Using RPBE in VASP 6.6.1, we calculate the band gap of KF (rock salt) at several values of the volume per atom until it reaches 5.65 eV, within 0.04 eV. Here the available settings are 19.074, 19.109, 20.921, 21.792 and 22.663 Å³, and results exist for no others.

Starting at 21.792 Å³, the result is 5.82 eV. That lies above the target. To learn which way to move, we add a run at 19.109 Å³, which gives 6.49 eV. Drawing a straight line through the last two results, we expect the target near 22.473 Å³. We therefore run at 22.663 Å³, the closest available setting, and obtain 5.64 eV. Since this lies within the tolerance of the target value, we stop here, having made three runs in total.